This page records a search among 13 crystals that contain germanium for an elastic constant C12 of 109.0 GPa (tolerance 3.0 GPa). Each candidate was calculated individually with GFN1-xTB as implemented in tblite.

The volume per atom of each candidate is known from earlier calculations and is listed in the table below.

| candidate | volume per atom (Å³) |
|---|---|
| Si4GeC5 (I-4m2) | 11.5 |
| Ge3C (P6_3mc) | 18.6 |
| Si5GeN8 (R-3m) | 9.2 |
| SiGe3 (P-4m2) | 23.7 |
| Si3Ge3SnC (P3m1) | 20.8 |
| GeC (zinc blende) | 12.4 |
| Si14GeSn (P-4m2) | 22.6 |
| Ge2Sn (P3m1) | 26.9 |
| Si3Ge4Sn2C (R3m) | 22.2 |
| Si2Ge2Sn (R3m) | 24.7 |
| TiSi4GeN8 (I-4) | 10.7 |
| Ge11Pb (P3m1) | 25.6 |
| ZrSi4GeN8 (R3m) | 9.7 |

Within crystals that contain germanium, the volume per atom and the elastic constant C12 have mostly moved in opposite directions in earlier results, those with a larger volume per atom having a lower elastic constant C12. The next candidate is chosen accordingly.

The search begins with ZrSi4GeN8, which gives 97.7 GPa.

As the result falls short of the target, the search moves to a smaller volume per atom. The next candidate, Si5GeN8 (9.2 Å³), yields 109.5 GPa.

With 109.5 GPa, Si5GeN8 reaches the target of 109.0 GPa after two runs.